**Searching crystals that contain palladium for a target volume per atom**

Which of 11 crystals that contain palladium has a volume per atom of 12.261 Å³, within 0.200 Å³? I calculate the volume per atom with PBEsol in VASP, one candidate at a time.

Each candidate's mean atomic mass is known beforehand and appears below.

```
candidate            mean atomic mass (u)
MnCoNiPd (Pmmm)                      69.7
Pd2PtIrSi2Ge2 (Pm)                  100.2
La2Ti3PdO10 (I-4m2)                  43.0
CoNi3Pd2 (C2)                        74.6
Fe2CoNi4Pd (P4/mmm)                  64.0
Co2PdPbO4 (P2/m)                     61.9
NiPd3Si2Ge2 (Pm)                     72.4
Cs2AgPdF6 (Fm-3m)                    59.4
Pd2Pt2SiGe3 (Pm)                    106.1
Cu3Pd (Pmmm)                         74.3
PdPt2Si (P2_1/m)                    131.2
```

My choice was guided by earlier results for crystals that contain palladium. In these, a higher mean atomic mass mostly comes with a larger volume per atom.

The first candidate is Co2PdPbO4, with a volume per atom of 11.282 Å³. That is too low, so I take a crystal with a higher mean atomic mass next: Cu3Pd, with 74.3 u. It gives 12.222 Å³. So this crystal is the one I was looking for, found after two runs.